### A wanted strain normal to the plane for SrCu2Sb2 (P4/nmm): finding the right biaxial strain in the (001) plane

A value of the biaxial strain in the (001) plane is looked for at which the strain normal to the plane of SrCu2Sb2 (P4/nmm) lies within 0.10 % of 1.03 %. The calculations are done in CP2K with rev-vdW-DF2. Calculations can be run only at the following settings: -1, -0.5, +0.5 and +1 %.

At +0.5 %, the first run gives -0.51 %. So far the result is too low. It is known that a crystal that is stretched in a plane usually gets thinner across it. Accordingly, -0.5 % is tried next, and 0.57 % is obtained. If a straight line is drawn through the last two results, the target is reached at about -0.93 %. The run is made at the nearest available setting, -1 %, and gives 1.10 %. The result is close enough to the target, 1.03 %, and no further runs are needed. In total, three runs were made.

The runs are collected in the following table in the order in which they were carried out.

| strain (%) | normal strain (%) |
|---|---|
| 0.5 | -0.51 |
| -0.5 | 0.57 |
| -1 | 1.10 |